The question addressed is at which biaxial strain in the (010) plane the density of GaInSbAs (Pm) comes to 5.78 g/cm³, within 0.02 g/cm³. It is answered with PBEsol calculations in VASP 6.6.1. The available settings are limited to -4.5, -3, -1.5 and 0 %.

A value of 5.57 g/cm³ results from the initial run at 0 %. The value obtained so far is too low. Since stretching a crystal usually lowers its density, −1.5 % was run next, and 5.67 g/cm³ was obtained. A straight line through the last two runs reaches the target at about −3.2 %. The nearest available setting, −3 %, gives 5.78 g/cm³. This meets the target: at −3 %, a value of 5.78 g/cm³ is obtained.